## Selection of crystals of space group C2 by band gap

Calculations with rev-vdW-DF2 in VASP are made, one candidate after another, to find which of 10 crystals of space group C2 reaches a band gap of 0.82 eV within 0.20 eV. Before these calculations, the structures were relaxed with a different method, PBEsol. As a guide, the table below gives the mean atomic mass, which is known for every candidate:

```
candidate    mean atomic mass (u)
Si2GeO6                        25
Si2SnO6                        30
TiSi2O6                        22
TeSe5                          87
K2Hg3Ge2S8                     72
K2Hg3Pb2S8                     90
V2MnCoO7                       30
MgGa2Te2Se2                    82
CdAu10Sn                      183
ZrSi2O6                        27
```

Among crystals of space group C2, a higher mean atomic mass has generally gone together with a smaller band gap in earlier results, and the search makes use of this.

CdAu10Sn is calculated first and gives 0.00 eV.

The value lies below the target. The search therefore turns to K2Hg3Pb2S8, whose mean atomic mass of 90 u is lower, and obtains 0.78 eV.

Since this result is within the tolerance, the crystal in question is the one looked for.